# Finding a crystal with a chosen band gap among crystals that contain selenium

Calculations with PBE+D3(BJ) in ABINIT are used to find which of 13 crystals that contain selenium reaches a band gap of 1.3 eV, within 0.1 eV. We go through the candidates one by one.

We start from values found in earlier calculations. The following table gives the mean nearest-neighbour distance for each candidate.

<table>
<tr><th>candidate</th><th>structure</th><th>mean nearest-neighbour distance (Å)</th></tr>
<tr><td>AlGa3Te2SeS</td><td>P3m1</td><td>2.5082</td></tr>
<tr><td>BiSbTeSe2</td><td>R3m</td><td>2.9068</td></tr>
<tr><td>Ga4Te2SeS</td><td>P3m1</td><td>2.4969</td></tr>
<tr><td>Sb2Se3</td><td>R-3m</td><td>2.8354</td></tr>
<tr><td>SnSeS</td><td>I2_12_12_1</td><td>2.4740</td></tr>
<tr><td>Sb2Te2Se</td><td>R-3m</td><td>2.9882</td></tr>
<tr><td>InSe</td><td>R3m</td><td>2.6607</td></tr>
<tr><td>Al4Te2SeS</td><td>Cm</td><td>2.4602</td></tr>
<tr><td>Ga2TeSe</td><td>P3m1</td><td>2.5128</td></tr>
<tr><td>SnSeS</td><td>Cc</td><td>2.4731</td></tr>
<tr><td>Al2Ga2Se3S</td><td>P3m1</td><td>2.4245</td></tr>
<tr><td>Ga4Te2SeS</td><td>Cm</td><td>2.4730</td></tr>
<tr><td>Al2SeS</td><td>P-3m1</td><td>2.3816</td></tr>
</table>

For crystals that contain selenium, earlier results suggest a pattern. Where the mean nearest-neighbour distance is larger, the band gap is mostly smaller. We let this guide the search.

Our first calculation is for Sb2Se3. The band gap is 0.0 eV.

The result falls short of the target. So we look for a smaller mean nearest-neighbour distance and take Al2SeS, with 2.3816 Å. Its result is 1.2 eV.

That is close enough to 1.3 eV, and the search ends with this crystal.